Among 10 crystals of the WC type, we look for a c-axis thermal expansion coefficient at 300 K of 8.62 ×10⁻⁶/K, give or take 0.50 ×10⁻⁶/K. The candidates are calculated one after another using PBEsol in VASP 6.6.1.

Here is the Debye temperature of each candidate, as found in earlier calculations.

```
candidate,elastic Debye temperature (K)
LiIr,326.2
AlCu,429.1
AlNi,524.7
RuMo,463.1
WP,476.1
LiPd,329.9
WSi,424.9
CuPt,319.6
NbN,784.5
TiSe,487.0
```

Earlier results give us a hint for crystals of the WC type. Those whose Debye temperature is higher mostly have a c-axis thermal expansion coefficient at 300 K that is smaller, so we pick candidates with that in mind.

For LiIr, the first candidate, we obtain 18.73 ×10⁻⁶/K. Too high. We move to AlNi, whose Debye temperature is higher at 524.7 K, and get 7.68 ×10⁻⁶/K. Linear estimate from the last two results: a Debye temperature of about 507.8 K. The nearest remaining candidate is TiSe, with 487.0 K, and it gives 8.41 ×10⁻⁶/K. This is close enough, so the search ends with this crystal after three runs.